Among 11 crystals that contain tin, one with a longitudinal speed of sound of 8.139 km/s, within 0.200 km/s, is sought. The longitudinal speed of sound is calculated for one candidate after another with PBEsol in VASP 6.6.1.

Earlier calculations give the following values of the mean nearest-neighbour distance for the candidates.

```
candidate     structure  mean nearest-neighbour distance (Å)
GdAuSn     half-Heusler                                2.894
In2Ni3Sn         P6/mmm                                2.598
AuSn             P4/mmm                                3.017
Li2ZnSnS4         I-42m                                2.359
TiSnPb2O6          P4mm                                2.049
SnPb3Te4          Pm-3m                                3.202
Ni2Sn          P6_3/mmc                                2.497
GeSn3O8             R-3                                1.975
SiGe2SnO8          P2/m                                1.867
MnSn2            P4/mmm                                2.764
Sr3SnO            Pm-3m                                2.761
```

Earlier results for crystals that contain tin indicate that a larger mean nearest-neighbour distance mostly comes with a lower longitudinal speed of sound, and the candidates are chosen with this in mind.

The search starts with In2Ni3Sn, giving 4.766 km/s. This is too low, so a crystal with a smaller mean nearest-neighbour distance is taken next: GeSn3O8, with 1.975 Å. It gives 7.097 km/s. The result falls short of the target, and a candidate with a smaller mean nearest-neighbour distance is therefore chosen, namely SiGe2SnO8 (1.867 Å). It yields 8.186 km/s. This crystal matches the target of 8.139 km/s, and the search is stopped.